I searched 11 crystals that contain aluminium for one with a density of 3.3 g/cm³, allowing 0.1 g/cm³ either way. The density of each candidate came from a separate PBEsol calculation in VASP.

For each candidate, the mean atomic mass is already known, as listed below.

```
candidate           mean atomic mass (u)
Al3In2AsP4 (Imm2)                     51
Al3Ga4As6P (I-4m2)                    60
Al6Ni5Rh (P4/mmm)                     47
AlCuS2 (R3m)                          39
AlGa3Sb4 (Cc)                         90
Al2Ga3InP6 (C2)                       47
AlGa2AsN4 (Pm)                        37
Al3BP4 (Cc)                           27
NaAlO2 (P4_12_12)                     20
TiTaAlC (P-6m2)                       67
Al3GaS6 (R3)                          34
```

The choice is guided by earlier results for crystals that contain aluminium: in those, a higher mean atomic mass mostly came with a higher density. Starting with AlCuS2, the calculated density is 3.5 g/cm³. The result is above the target. I therefore moved to a crystal with a lower mean atomic mass, namely AlGa2AsN4 (37 u), which gives 5.2 g/cm³. Against expectation, the result for AlGa2AsN4 is further from the target. The mean atomic mass is evidently not the whole story, so the search continues. To bring the value down, we pick a crystal with a lower mean atomic mass, NaAlO2 at 20 u. It gives 2.7 g/cm³. A straight line through the last two results puts the target at a mean atomic mass of about 24 u. Of the crystals left, Al3BP4 comes nearest (27 u), and it gives 2.5 g/cm³. This time the rule of thumb failed: Al3BP4 ended up further from the target. Clearly there is more to it than the mean atomic mass, but the search continues. Since the value falls short, the next candidate is Al3GaS6, whose mean atomic mass of 34 u is higher. The result is 3.3 g/cm³. This crystal is the answer, since its result is within the tolerance of the target.